Calculations with PBE, carried out in VASP, are used to find the strain along [010] under uniaxial stress that brings the density of Mg4HfSiO8 (C2/m) to 4.694 g/cm³, within 0.004 g/cm³. Calculations are available only at the following settings: -2, -1, 0, +1 and +2 %.

Starting at 0 % yields 4.675 g/cm³. At this point the value is too low. From physics, stretching a crystal usually lowers its density, so -2 % comes next, with a result of 4.717 g/cm³. A straight line through the last two runs reaches the target at about -0.9 %. The nearest available setting is -1 %, which gives 4.696 g/cm³. That result meets the target of 4.694 g/cm³ within the tolerance, so no further runs are needed.